Goal: find among 9 crystals of three elements a crystal whose band gap is 0.849 eV, within 0.100 eV. Each candidate was calculated separately with B3LYP in the unnamed code. All calculations started from structures that had been relaxed with PBEsol. For each candidate, the mean atomic mass was known beforehand:

```
candidate	mean atomic mass (u)
ScNbS4 (I-4)	44.4
TaNbP2 (Cm)	84.0
ZnCdO2 (P3m1)	52.4
Al4As3P (Amm2)	45.5
In4As3P (Amm2)	89.4
MgZnO2 (P3m1)	30.4
GaInN2 (R-3m)	53.1
Ga4As3P (Amm2)	66.8
Si3Ge3N8 (C2)	29.6
```

We used a trend from earlier results for crystals of three elements: those with a higher mean atomic mass mostly have a smaller band gap. A first calculation for MgZnO2 gave 3.751 eV. This was too high, so a crystal with a higher mean atomic mass came next: Ga4As3P, whose mean atomic mass is 66.8 u. It gave 1.896 eV. The last two results, on a straight line, pointed to a mean atomic mass of about 87.3 u. Among those left, In4As3P (89.4 u) was nearest. Its result was 0.859 eV. This was the crystal we were looking for, so the search ended after three runs.